### A wanted ionisation energy among films with (11-20) faces: search notes

Question: which of the 14 films with (11-20) faces has an ionisation energy of 4.216 eV, within 0.100 eV? I calculate the ionisation energy with PBEsol in GPAW, one candidate at a time. For each candidate the band gap is already known from earlier calculations, as follows.

| candidate | crystal structure | film | band gap (eV) |
|---|---|---|---|
| BaTiSe3(11-20) | P3m1 | 6.8 Å | 1.3 |
| TaNbAg2O6(11-20) | R-3 | 10.9 Å | 1.7 |
| AlInSbAs(11-20) | R3m | 8.6 Å | 0.9 |
| K4ZnAs2(11-20) | R-3m | 11.4 Å | 0.5 |
| Y2SO2(11-20) | P-3m1 | 5.6 Å | 2.1 |
| MgS(11-20) | wurtzite | 18.1 Å | 3.3 |
| SrZn2P2(11-20) | P-3m1 | 4.0 Å | 1.5 |
| Li2BrCl(11-20) | P3m1 | 12.0 Å | 5.2 |
| BeGeAs2(11-20) | P3m1 | 3.8 Å | 1.4 |
| In2TeC(11-20) | R3m | 5.9 Å | 0.3 |
| SiGe3(11-20) | P3m1 | 7.9 Å, H-capped | 1.4 |
| LuF3(11-20) | P-3m1 | 3.9 Å | 6.6 |
| CdSnP2(11-20) | P3m1 | 4.2 Å | 1.5 |
| AlInSbP(11-20) | R3m | 4.3 Å | 1.6 |

I go by a trend from earlier results for films with (11-20) faces: the ones with a larger band gap mostly also have a higher ionisation energy. I start with K4ZnAs2(11-20): 2.836 eV. Since the value is too low, I pick Y2SO2(11-20), whose band gap is larger at 2.1 eV. Result: 4.200 eV. That is the one. I stop here.